Target: an effective hole mass of 0.32 mₑ, within 0.06 mₑ, among 10 crystals of space group P2/m. Candidates are calculated sequentially with PBEsol in VASP. Each candidate's band gap has already been calculated. The values are summarised in the table below.

| candidate | band gap (eV) |
|---|---|
| CsKPtC2 | 0.7 |
| TiGe4SnO8 | 0.9 |
| RbYMg4As4 | 0.7 |
| Zr2GeSnO8 | 1.7 |
| Y4AlGaIn4N10 | 1.4 |
| ZrHf2TiO8 | 2.3 |
| NaScZn4N4 | 0.9 |
| HfSi3O8 | 1.8 |
| GeSn3O8 | 0.9 |
| Zr3HfSn4S16 | 0.3 |

The search draws on a trend seen in earlier results for crystals of space group P2/m, where a larger band gap mostly comes with a larger effective hole mass.

First, Zr2GeSnO8 is calculated, giving 1.78 mₑ.

The result lies above the target. We therefore move to a smaller band gap and try CsKPtC2 (0.7 eV), which gives 0.38 mₑ.

That matches the target within the tolerance, and the search stops.